Using PBE in the unnamed plane-wave code, we look through 10 films with (010) faces that contain silicon one by one for a work function of 4.363 eV, within 0.040 eV. We already have the mean nearest-neighbour distances of all the candidates from earlier work:

```
candidate,crystal structure,film,mean nearest-neighbour distance (Å)
Zr3RuW2Si3(010),Amm2,12.2 Å,2.595
TiSi2(010),Immm,8.5 Å,2.610
Pd2SiGe(010),Pmc2_1,12.5 Å,2.462
W3MoSi8(010),Cmmm,7.9 Å,2.549
HfTiSi2(010),Pmc2_1,5.1 Å,2.518
ZrTi2TaSi4(010),–,"14 Å, Ta at the surface",2.518
ZrTaW2Si4(010),–,"10 Å, Ta at the surface",2.496
TiPtSi2(010),Pmc2_1,4.7 Å,2.466
Si5GeC2(010),Cm,3.5 Å,1.902
Ni2PtIrSi4(010),–,"12 Å, Pt at the surface",2.342
```

Earlier results for films with (010) faces that contain silicon show that those with a larger mean nearest-neighbour distance mostly have a smaller work function, which guides the choice. The search begins with Si5GeC2(010), giving 4.768 eV. This is above the target, so we move to a crystal with a larger mean nearest-neighbour distance, namely Ni2PtIrSi4(010) (2.342 Å), which gives 4.622 eV. The result is too high. Choosing a larger mean nearest-neighbour distance, we take TiPtSi2(010), whose mean nearest-neighbour distance is 2.466 Å, and get 4.758 eV. Contrary to the rule of thumb, TiPtSi2(010) takes us further from the target. The mean nearest-neighbour distance evidently does not decide everything, and we carry on. Since the value is too high, a crystal with a larger mean nearest-neighbour distance comes next. That is TiSi2(010), at 2.610 Å, and it yields 4.345 eV. The result meets the target of 4.363 eV, so this is the crystal we wanted.